# Screening crystals that contain nitrogen by band gap

The question was which of 12 crystals that contain nitrogen reaches a band gap of 1.0 eV within 0.1 eV, and we answered it by calculating one candidate at a time with rSCAN in GPAW 26.7.0. All structures were relaxed with r2SCAN before these calculations.

The mean atomic mass, already known for every candidate, is listed below.

```
candidate  structure  mean atomic mass (u)
ScAl2GaN4     P4/mmm                  28.1
In5As3N2          C2                  82.7
AlIn2PN2       I-4m2                  52.6
BN         rock salt                  12.4
AlGa3SbN3       Pmm2                  50.0
Al2GaP2N        P3m1                  33.3
InN        rock salt                  64.4
GaN        rock salt                  41.9
ZrNbN2          R-3m                  53.0
Al2GaInN4       P3m1                  36.8
AlN        rock salt                  20.5
TaMoN          I-4m2                  97.0
```

Since crystals that contain nitrogen with a higher mean atomic mass have mostly shown a smaller band gap in earlier results, the candidates are chosen with this in mind.

The search began with InN, with a result of 0.4 eV. The result is under the target, so the next choice was ZrNbN2, with its lower mean atomic mass of 53.0 u. It gives 0.0 eV. With ZrNbN2 the value moved the wrong way, so the mean atomic mass is not the only factor at work, and we carried on with the remaining candidates. Since the result is too low, we chose Al2GaInN4, whose mean atomic mass is lower at 36.8 u, and obtained 1.5 eV. Joining the last two results by a straight line suggests a mean atomic mass of roughly 42.2 u. The closest remaining candidate is GaN, at 41.9 u, which yields 1.1 eV. With this the target of 1.0 eV is met within the tolerance, and this crystal is the answer.